Calculations with r2SCAN in VASP 6.6.1 are used to find the strain along [0001] under uniaxial stress at which LuAuSi (P-6m2) has a volume per atom of 19.145 Å³, to within 0.010 Å³. Calculations are available for 0, +0.75, +1.5 and +2.25 % only.

At 0 %, the first run yields 19.055 Å³. So far the value is too low. +0.75 % is tried next, since stretching a crystal usually gives it more volume. It gives 19.140 Å³. This result lies within the tolerance, so no further runs are made.